### Search over strain along [010] under uniaxial stress for a target effective hole mass in Sb2Se3 (Pnma)

We asked at which strain along [010] under uniaxial stress the effective hole mass of Sb2Se3 (Pnma) reaches 0.621 mₑ, to within 0.010 mₑ, and answered this with LDA calculations in CP2K. Runs could be performed only at -3, -2, -1 and 0 %.

We started at −1 %, which gives 0.396 mₑ. This lies below the target. To learn in which direction the value changes, a second run was made at −3 %, giving 0.615 mₑ. The result falls within the tolerance, which completes the search after two runs.